Choice of the pressure for a given band gap of Zn2SnO4 (spinel)

Calculations with PBEsol in the unnamed plane-wave code are used to find at which pressure the band gap of Zn2SnO4 (spinel) comes to 0.59 eV, within 0.01 eV. Calculations can be done at -2, -1, 0, 0.3, 0.7, 1.5, 3, 5, 7.5 and 10 GPa only.

First run: 0 GPa, giving 0.44 eV. The value is below the target. To find the direction, we run at -1 GPa and get 0.43 eV. The direction was wrong. At 0.7 GPa, on the other side, the result is 0.46 eV.

A straight line through the last two runs reaches the target at about 8.07 GPa. The nearest available setting is 7.5 GPa. It gives 0.55 eV. Drawing a straight line through the last two results gives about 10.52 GPa. At 10 GPa, the nearest setting, the result is 0.59 eV. The target is met within the tolerance, and the search is complete.